The aim is to identify, among 9 single layers, one with a work function of 5.995 eV (within 0.040 eV), calculating candidates one after another with PBE in the unnamed code. For reference, the table below lists the mean nearest-neighbour distance of all candidates, taken from earlier calculations.

```
candidate     mean nearest-neighbour distance (Å)
NbSnS4                                     2.5155
ZrTiTe3Se                                  2.7098
TaSnSe4                                    2.6335
Cr2InFeBr4O4                               2.2029
MnPTe3                                     2.5252
FeSbSe4                                    2.5015
NbWS4                                      2.4317
CuBr2                                      2.4220
TaNbMo2Se8                                 2.5665
```

Among single layers, a larger mean nearest-neighbour distance has mostly gone with a smaller work function in earlier results, and the choice of candidates follows this trend.

The search opens with ZrTiTe3Se, whose work function comes out at 4.913 eV. Since the value is below the target, the next choice is NbWS4, whose mean nearest-neighbour distance is smaller at 2.4317 Å. The result is 5.926 eV. From a straight line through the two most recent results, the target corresponds to a mean nearest-neighbour distance of roughly 2.4128 Å. The nearest remaining candidate, CuBr2 (2.4220 Å), gives 5.984 eV. This matches 5.995 eV within the tolerance, and the search ends with this crystal.